## Finding the thickness of a film with (111) faces that gives Ru (fcc) the wanted surface energy

Here the target is a surface energy of 2.52 J/m² for Ru (fcc), within 0.02 J/m², and the quantity we vary is the thickness of a film with (111) faces. Calculations are done with SevenNet-0 in SevenNet. Keep in mind that calculations are available only at 4.4, 6.5, 8.7 and 10.9 Å, so the answer has to be one of these settings.

The calculation at 8.7 Å comes out at 2.88 J/m².

Too high. To learn which direction helps, we make a second run at 4.4 Å and obtain 2.51 J/m². That is within the tolerance, which ends the search after two runs.